Biaxial strain in the (001) plane as a means of adjusting the strain normal to the plane of AlPO4 (I-4)

We sought the biaxial strain in the (001) plane at which the strain normal to the plane of AlPO4 (I-4) reaches 0.5 %, within 0.1 %, using PET-MAD-S 1.6 calculations in UPET. Runs can be performed at -2, -1, +1 and +2 %, and at no other setting.

The initial run at −2 % resulted in 0.9 %. So far the result is too high. It is known that a crystal that is stretched in a plane usually gets thinner across it. The search therefore moves to −1 %. There the value is 0.5 %. This meets the tolerance. In total, the search required two runs.